Biaxial strain in the (010) plane and the volume per atom of Ir2RuWO8 (Cmmm)

We seek the biaxial strain in the (010) plane for which the calculated volume per atom of Ir2RuWO8 (Cmmm) equals 11.23 Å³ within 0.02 Å³. All runs use PET-OMat-S in UPET 0.3.1. Only the settings -1, -0.5, 0, +0.5 and +1 % can be computed.

The search starts at −0.5 %. The result there is 11.08 Å³. Result so far: too low. Physical basis for the next step: stretching a crystal usually gives it more volume. Next setting: 0 %, giving 11.17 Å³. A linear estimate gives about +0.33 %. The next run uses the nearest available setting, +0.5 %, and yields 11.24 Å³. This meets the target of 11.23 Å³ within the tolerance. The search is complete.